At which biaxial strain in the (0001) plane does the volume per atom of ZnS (P6_3mc) come to 19.597 Å³, within 0.030 Å³? I answered this with calculations using PET-MAD-S 1.6 in UPET 0.3.1. Only -0.75, 0, +0.75 and +1.5 % can be used as settings.

Starting at +0.75 %, I obtain 19.796 Å³. At this point the result was too high. It is known that stretching a crystal usually gives it more volume, so the next run used -0.75 % and gave 19.391 Å³. A straight line through the last two runs reaches the target at about +0.01 %. The nearest available setting is 0 %, which gives 19.592 Å³. This is within the tolerance of the target, so I stopped the search here.